**Searching crystals of space group P4/mmm for a target maximum zone-centre phonon frequency without LO shift**

This search asks which of 13 crystals of space group P4/mmm reaches a maximum zone-centre phonon frequency without LO shift of 570 cm⁻¹, within 20 cm⁻¹. The maximum zone-centre phonon frequency without LO shift is computed for a single candidate at each step, with SevenNet-l3i5 in SevenNet 0.13.0. The table below lists the mean nearest-neighbour distance for every candidate, taken from earlier calculations.

| candidate | mean nearest-neighbour distance (Å) |
|---|---|
| KScHf2O6 | 2.19 |
| TiAl | 2.82 |
| CaYAsS | 2.89 |
| ScRuBi2O6 | 2.16 |
| Ba2TiRuO6 | 2.18 |
| Ag2ClF | 2.58 |
| Co7Cu | 2.47 |
| La6ZnSnC2 | 2.82 |
| Ba2ScBiO6 | 2.28 |
| ZrHfSi2 | 2.69 |
| TiAl6W | 2.70 |
| BaMnCu2 | 2.67 |
| FeRu | 2.56 |

Among crystals of space group P4/mmm, a larger mean nearest-neighbour distance has mostly gone with a lower maximum zone-centre phonon frequency without LO shift in earlier results, which helps us decide what to try.

The search begins with ScRuBi2O6, which gives 775 cm⁻¹. Too high. We move to Ba2ScBiO6, whose mean nearest-neighbour distance is larger at 2.28 Å, and get 570 cm⁻¹. With this result within the tolerance, we have found our crystal after two runs in total.